# The biaxial strain in the (0001) plane required for a prescribed minimum direct gap in GeTe (R3m)

Using PySCF at the HSE06 level, I search for the biaxial strain in the (0001) plane that brings the minimum direct gap of GeTe (R3m) to 0.606 eV, with a tolerance of 0.007 eV. For the crystal structures, I relied on a prior relaxation performed with PBEsol. The settings available to me were -2.4, -1.6, -0.8 and 0 %, and I have no results in between.

At 0 %, the first calculation yields 0.741 eV. I began at an extreme of the setting range and obtained a value above the target. That left settings on one side only, and I continued with −1.6 %, which yielded 0.673 eV. The last step helped but did not go far enough. A run further on, at −2.4 %, yields 0.603 eV. The result agrees with 0.606 eV within the tolerance, which concluded the search. In total I made three runs.